Data on Si3Ge4Pb (P3m1): volume per atom versus biaxial strain in the (0001) plane

The search described below seeks the biaxial strain in the (0001) plane at which Si3Ge4Pb (P3m1) has a volume per atom of 22.94 Å³, within 0.06 Å³, with every run done with MACE-MPA-0 in MACE 0.3.16. Runs are available at -4.5, -3, -1.5 and 0 % and at no other settings, which means the setting in question can only be one of these.

A first calculation at 0 % yields 24.05 Å³. It is known that stretching a crystal usually gives it more volume. With the current value too high, this pointed the search toward -1.5 %, and the run there gave 23.63 Å³.

A straight line through the last two runs reaches the target at about -4.0 %, so the nearest available setting, -4.5 %, is taken next and gives 22.91 Å³. The result is within the tolerance of the target, which concludes the search.